The objective is a work function of 3.95 eV for TiCoSi (P-62m), to within 0.01 eV, by adjusting the thickness of a film with (10-10) faces. Each run is a PBEsol calculation in GPAW. Only the following settings can be evaluated: 5.2, 10.3, 15.5 and 20.6 Å.

The starting point is 15.5 Å. The result there is 3.97 eV.

This is above the target. As a single run does not show in which direction to move, a second run is made at 10.3 Å. It gives 3.95 eV. This satisfies the tolerance, and the search is concluded.